## Search over biaxial strain in the (0001) plane for a target density of MgZnO2 (R-3m)

At which biaxial strain in the (0001) plane does the density of MgZnO2 (R-3m) reach 5.098 g/cm³, within 0.010 g/cm³? This is determined by calculations with PBE in VASP. The available settings are limited to -2, -1, 0, +1 and +2 %.

A first run at +1 % gives 5.033 g/cm³.

Because stretching a crystal usually lowers its density, and the value obtained so far is too low, the search was moved to 0 %. This run gave 5.105 g/cm³.

This is within the tolerance, and the search ends.